We have 14 crystals that contain nickel and want one with a net spin moment per atom of 1.787 μB, within 0.060 μB. The net spin moment per atom is calculated for one candidate at a time, with MS2 using VASP. The crystal structures were relaxed beforehand with PBE, a different method from the one used for these values.

We begin with what is already known. Earlier calculations provide the density of states near the Fermi level for every candidate, and these values are collected here.

| candidate | DOS within 0.2 eV of the Fermi level (states/eV per atom) |
|---|---|
| FeNi3Pt (I4mm) | 0.778 |
| FeCoNi2B2 (Fmm2) | 0.534 |
| CoNiRu2Si4 (Pm) | 0.204 |
| FeNi (R-3m) | 0.941 |
| FeNi (P4/mmm) | 0.641 |
| Co2Ni2SiGe (P3m1) | 0.482 |
| AlCo2Ni (P-6m2) | 0.700 |
| MnInNiSn (F-43m) | 0.437 |
| FeNi (CsCl type) | 1.090 |
| CoNi2PtB2 (Fmm2) | 0.591 |
| Al2CoNi (P4/mmm) | 0.274 |
| Fe2Ni5Pt (Pmmm) | 0.613 |
| NiAg (R-3m) | 0.571 |
| FeCoNi3Pt3 (P-4m2) | 0.502 |

Earlier results for crystals that contain nickel show that those with a higher density of states near the Fermi level mostly have a larger net spin moment per atom, and this guides the choice of candidates.

1. The search starts with FeNi (P4/mmm), which gives 1.704 μB.
2. As the value falls short of the target, a crystal with a higher density of states near the Fermi level is chosen next. This is AlCo2Ni, at 0.700 states/eV per atom, and the result is 0.919 μB.
3. The rule of thumb does not hold for AlCo2Ni, whose result lies further from the target. Clearly more than the density of states near the Fermi level counts here, and we continue. As the value falls short of the target, a crystal with a higher density of states near the Fermi level is chosen next. This is FeNi (CsCl type), at 1.090 states/eV per atom, and the result is 1.801 μB.

That is close enough to 1.787 μB, and the search ends with this crystal.